**Screening of crystals that contain tin for a target effective electron mass**

The task is to find, among 9 crystals that contain tin, one whose effective electron mass equals 0.35 mₑ within 0.01 mₑ. Each candidate is calculated in turn with GPAW 26.7.0 at the r2SCAN level.

In the following table, the band gap known from earlier calculations is shown for each candidate.

\begin{tabular}{lrr}
\hline
candidate & structure & band gap (eV) \\
\hline
Cd4SiSnO8 & P2/m & 1.21 \\
ZrSnPb2O6 & Pmm2 & 3.17 \\
CsSnI2Br & Imma & 0.44 \\
BaSrHfSnO6 & P4/mmm & 2.62 \\
HfSnO3 & cubic perovskite & 2.13 \\
ZrSi3GeSnN8 & R3m & 1.41 \\
SnSeS & I2\_12\_12\_1 & 2.00 \\
Si3Ge2Sn & Cm & 0.30 \\
K2GeSnI6 & Pm & 2.20 \\
\hline
\end{tabular}

In earlier results for crystals that contain tin, the band gap and the effective electron mass mostly rise together: a larger band gap is accompanied by a larger effective electron mass. The choice of candidates follows this trend.

1. The search is begun with SnSeS, for which 0.31 mₑ is obtained.
2. Since the result is too low, a larger band gap is required. The candidate BaSrHfSnO6 (2.62 eV) gives 0.39 mₑ.
3. A straight line through the last two results puts the target at a band gap of about 2.31 eV. Of the candidates left, K2GeSnI6 comes nearest, at 2.20 eV. It gives 0.35 mₑ.

The search is ended here, since this crystal is the one sought. It was found after three runs.